To determine the biaxial strain in the (001) plane at which RbCu4Te3 (P4/mmm) attains a density of 6.355 g/cm³, within 0.006 g/cm³, a series of PBEsol calculations was carried out in SIESTA. Only the settings 0, +1.5, +3 and +4.5 % can be examined, as the runs are restricted to these values.

The search begins at +1.5 %, where the value is 6.434 g/cm³. It is known that stretching a crystal usually lowers its density. As the result so far was too high, the search continued with +3 %, yielding 6.389 g/cm³. From the last two runs, a linear estimate puts the target at roughly +4.1 %. The closest setting that can be used is +4.5 %, where the value is 6.352 g/cm³. That result falls within the tolerance, which brought the search to an end.